This page follows a search among 13 crystals of four elements for an effective hole mass of 0.84 mₑ, within 0.03 mₑ. Each candidate gets its own OFR2 calculation in VASP. We start from the band gap of each candidate, which earlier calculations provide. These values appear in the table below.

| candidate | band gap (eV) |
|---|---|
| RbMg4As2P (P4/mmm) | 1.360 |
| MgCd2HgSe4 (I-42m) | 0.862 |
| Cd4Te2SeS (Cm) | 0.673 |
| KMg4As2P (P4/mmm) | 1.261 |
| AlCd2AgSe4 (I-42m) | 0.981 |
| LuYAl2O6 (P4/mmm) | 3.041 |
| Mg2Zn2CdSe5 (I-4m2) | 1.666 |
| HfZn2SiO6 (R3) | 3.554 |
| GaCd2AgSe4 (I-42m) | 0.586 |
| CsMg4As2P (P4/mmm) | 1.419 |
| LaLuAl2O6 (P4/mmm) | 3.314 |
| Mg2Zn2CdTe5 (I-4m2) | 1.666 |
| Ba2TaAsO6 (Fm-3m) | 2.253 |

Among crystals of four elements, a larger band gap mostly goes with a larger effective hole mass, according to earlier results. This guides which candidate we try.

1. We start with Mg2Zn2CdSe5, which gives 0.41 mₑ.
2. The value falls short, and Ba2TaAsO6 (band gap 2.253 eV, which is larger) comes next, giving 0.32 mₑ.
3. For Ba2TaAsO6, the value goes the wrong way, which shows that the band gap is not all that counts. Since the value is too low, we try LuYAl2O6, which has a larger band gap (3.041 eV). It gives 0.74 mₑ.
4. A straight line through the last two results puts the target at a band gap of about 3.229 eV. Of the crystals left, LaLuAl2O6 comes nearest, with 3.314 eV. It gives 0.83 mₑ.

This is the crystal we look for, and no further candidates are needed.